Searching crystals that contain gold for a target density

To find a crystal with a density of 12.1 g/cm³ within 0.4 g/cm³ among 9 crystals that contain gold, candidates are calculated one after another with r2SCAN+rVV10 in VASP.

For all candidates, the mean atomic mass is available beforehand:

| candidate | structure | mean atomic mass (u) |
|---|---|---|
| In3Au4Sn | Pmm2 | 156 |
| NbAu2 | I4/mmm | 162 |
| AuS2 | Fmmm | 87 |
| NiAu2PtSi4 | Pm | 95 |
| AuBr | P4_2/ncm | 138 |
| TlAuO2 | R-3m | 108 |
| NaAuC2N2 | R-3 | 45 |
| Ni2AuSn | Heusler | 108 |
| InAu3 | Cu3Au type | 176 |

Within crystals that contain gold, those with a higher mean atomic mass have mostly shown a higher density in earlier results, and the selection follows this rule. InAu3 comes first and gives 16.1 g/cm³. With the result above the target, the search moves to a lower mean atomic mass and takes AuBr (138 u), which gives 8.4 g/cm³. The last two results, taken along a straight line, suggest a mean atomic mass of roughly 156 u. Among the candidates left, In3Au4Sn with 156 u is the closest match and gives 12.4 g/cm³. This crystal is the one sought, which ends the search after three runs.